The target is a strain normal to the plane of 0.48 % for K3ZnH5 (I4/mcm), with a tolerance of 0.09 %. The biaxial strain in the (001) plane is varied between runs, each calculated with PBEsol in GPAW 26.7.0. At settings other than -1.5, -0.75, +0.75 and +1.5 %, no runs could be done.

A first run is made at -1.5 %. It gives 0.96 %. The current result is too high, and a crystal that is stretched in a plane usually gets thinner across it. This fixes the side on which the next setting is chosen. At -0.75 % the calculation gives 0.48 %. The deviation from the target is now within the tolerance, and the search is concluded.